# Reaching a wanted density in YFeNi4Se8 (F-43m): a scan of the pressure

For YFeNi4Se8 (F-43m), the pressure is varied until the density reaches 5.98 g/cm³ within 0.02 g/cm³, with each run calculated by MACE-MPA-0 in MACE. At settings other than 0, 1.5, 3, 4.5 and 6 GPa, no runs could be done.

The search begins at 0 GPa, and the result there is 5.77 g/cm³. Up to this point the value was too low. It is known that pressure raises the density, so the search moved to 1.5 GPa and obtained 5.91 g/cm³. Going in the same direction, the next run is at 4.5 GPa, since the last step was not large enough. The result is 6.14 g/cm³. A linear estimate based on the last two runs points to about 2.4 GPa. We therefore run at 3 GPa, the closest available setting, and obtain 6.03 g/cm³. The search ended without a match. Between the adjacent settings 1.5 GPa and 3 GPa the result passes 5.98 g/cm³, but neither setting is within the tolerance. The best is 3 GPa, with 6.03 g/cm³, and a straight line between the two points reaches the target at about 2.4 GPa.